Which of 12 crystals of space group Pc reaches a formation energy of −1.23 eV/atom, within 0.10 eV/atom, is settled by calculation. With r2SCAN in VASP 6.6.1, the candidates are treated one at a time.

We begin from the volume per atom of the candidates, available from earlier calculations and listed below.

```
candidate,volume per atom (Å³)
ZrWO4,11.1
PdPtSiGe,15.6
HfTiS4,19.1
HfWO4,10.9
Zn2SiGeP4,19.4
ZrHf3Si4,17.1
TiWO4,10.1
NaIn2AgSe4,29.2
ZrWS4,19.3
Zn2SiGeAs4,22.0
AlGaCu2Te4,27.4
HfTiSe4,21.7
```

Within crystals of space group Pc, earlier results show a larger volume per atom mostly paired with a higher formation energy, and this is what guides the choice here.

First we calculate TiWO4, which gives −2.57 eV/atom. The value falls short, so we pick HfTiS4, whose volume per atom is larger at 19.1 Å³. It yields −1.53 eV/atom. A straight line through the last two points meets the target at a volume per atom of about 21.7 Å³. The nearest candidate left, HfTiSe4 with 21.7 Å³, gives −1.20 eV/atom. This crystal is therefore the one we were looking for.